In this section I look for the share of Ta replaced by Nb that brings the lattice parameter b of Ta2O5 (Cmmm) to 13.30 Å, within 0.01 Å, with calculations done in SevenNet 0.13.0 at the SevenNet-l3i5 level. Only the settings 0, 25, 50, 75 and 100 % were available for the runs.

A first run was made at 25 % and gave 13.17 Å.

Since the value is too low and a single run cannot tell which direction to move in, a second run at 75 % was needed, and it gives 13.25 Å.

The last step went in the right direction but not far enough, so the next run was made further on at 100 %, which gives 13.30 Å.

This is close enough to the target of 13.30 Å, so the search ended after three runs.

Every run described in this section appears in the table below, ordered from first to last.

| share replaced (%) | b (Å) |
|---|---|
| 25 | 13.17 |
| 75 | 13.25 |
| 100 | 13.30 |